**Mean nearest-neighbour distance of MgTe (NiAs type) as a function of thickness of a film with (10-10) faces**

The question addressed here is at which thickness of a film with (10-10) faces the mean nearest-neighbour distance of MgTe (NiAs type) comes to 2.9410 Å, allowing a deviation of 0.0008 Å. Calculations with PET-OMat-S, run in UPET, are used to answer it. Calculations in this data set can be run only at 7.3, 11, 14.7 and 18.3 Å, and no intermediate settings are available.

At 7.3 Å, the starting point, the calculation yields 2.9350 Å. The search began at one end of the settings, where the result turned out too low. Only one direction was left open after that, and the following run, at 11 Å, gave 2.9405 Å. This is within the tolerance of the target, so the search ended here after two runs.